Our target is a mean nearest-neighbour distance of 2.10 Å, with a tolerance of 0.03 Å. The candidates are 11 crystals of space group R3m. We compute their mean nearest-neighbour distances one by one with PBE+D4 in CP2K.

For all candidates, the mean atomic mass is known in advance. The values are as follows.

```
candidate    mean atomic mass (u)
As2Te2Se                       97
SrAg4SbAs                     102
AlGaSbN                        58
AlGa2InAs4                     73
GaIn6Sb2As5                    98
GaIn6As5P2                     85
MgSiN2                         20
MgZn3CdTe5                     97
In2AsP                         84
Ga2AsP                         61
CdZnS2                         60
```

We can use a trend found in earlier results for crystals of space group R3m. In these crystals, the mean nearest-neighbour distance is mostly larger where the mean atomic mass is higher. That guides our choice. We start with AlGa2InAs4. The calculation gives 2.48 Å. This is too high. So we choose a crystal with a lower mean atomic mass: AlGaSbN, with 58 u. It gives 2.11 Å. The tolerance is met. We have found the crystal after two runs.